# PbSe (rock salt): the share of Pb replaced by Mg needed for a wanted bulk modulus

I search for the share of Pb replaced by Mg that brings the bulk modulus of PbSe (rock salt) to 57.45 GPa ± 2.00 GPa, calculating with PET-OMAD-S in UPET. Available settings: 0, 25, 75 and 100 %. Calculations at other settings are not possible.

The first run, at 100 %, gives 63.15 GPa. My first run used the setting at one end of the range, and its result came out too high. That leaves only settings on one side, so I ran 75 % next, which gives 54.09 GPa. Outcome: no suitable setting. 75 % and 100 % are neighbouring settings whose results enclose 57.45 GPa, but each misses the tolerance. Best of the two is 75 % (54.09 GPa). By linear interpolation the target would be met at about 84 %.